### Going through crystals of space group Imm2 that contain tellurium for one with the wanted minimum optical phonon frequency

This search goes through 9 crystals of space group Imm2 that contain tellurium looking for a minimum optical phonon frequency of 31.5 cm⁻¹ (tolerance 2.0 cm⁻¹). Each candidate is calculated on its own, using PET-OMat-S in UPET.

Each candidate's bulk modulus is known from previous calculations and listed below.

\begin{tabular}{lr}
\hline
candidate & bulk modulus (GPa) \\
\hline
Zn3TeSeS & 54.1 \\
CrFeTe2 & 40.9 \\
Hg5Te4Se & 32.4 \\
Cu2GeTeS2 & 63.5 \\
Mn2HgTe3 & 34.7 \\
Li2GeTe3 & 22.2 \\
Zn2HgTe3 & 38.7 \\
ZnCd2Te2Se & 40.1 \\
Ta2GeTe & 141.4 \\
\hline
\end{tabular}

Earlier results for crystals of space group Imm2 that contain tellurium show that those with a higher bulk modulus mostly have a higher minimum optical phonon frequency, which helps pick the next candidate.

CrFeTe2 goes first and gives 72.5 cm⁻¹. Too high, so we chose Li2GeTe3, with a lower bulk modulus of 22.2 GPa. It gives 32.6 cm⁻¹. So this crystal is the one the search was after. Done after two runs.